The question is which of 10 crystals that contain selenium has a Debye temperature of 171 K, within 1 K. I answer it by calculating the candidates one after another with SevenNet-l3i5 in SevenNet 0.13.0. For each candidate, the volume per atom from earlier calculations is listed below.

```
candidate      structure  volume per atom (Å³)
Mg2Se3C2O3            C2                  20.4
Sn2Se3S             R-3m                  27.5
Pb4TeSe3            Cmmm                  31.4
In4SeS5               C2                  23.5
Zn2Cd2Se3S            Pm                  25.9
SnPb2TeSe2         P-3m1                  30.9
Mg4Hg2TeSe5         P3m1                  29.4
Ba2Bi2Se3O2         C2/m                  27.5
Ga2CuAgTe2SeS         P1                  26.0
Ba2Fe4Se3S3         Amm2                  21.5
```

I used a trend from earlier results for crystals that contain selenium. Those with a larger volume per atom mostly have a lower Debye temperature.

First I calculated In4SeS5, and the Debye temperature is 219 K. Since the result is too high, I moved to Pb4TeSe3, whose volume per atom is larger at 31.4 Å³. The result is 171 K. This is the crystal I was looking for, so the search ends after two runs.